Sought: the biaxial strain in the (001) plane at which the strain normal to the plane of TiO2 (I4_1/amd) reaches -2.7 %, within 0.3 %. This is answered by calculations with r2SCAN in VASP. Calculations are possible at -2, -1, +1 and +2 % and at no other setting.

The first run is made at -1 %. Result: 1.5 %.

The value so far is too high. Since a crystal that is stretched in a plane usually gets thinner across it, +2 % was run next. It gave -2.7 %. The target is reached within the tolerance, and the search is stopped.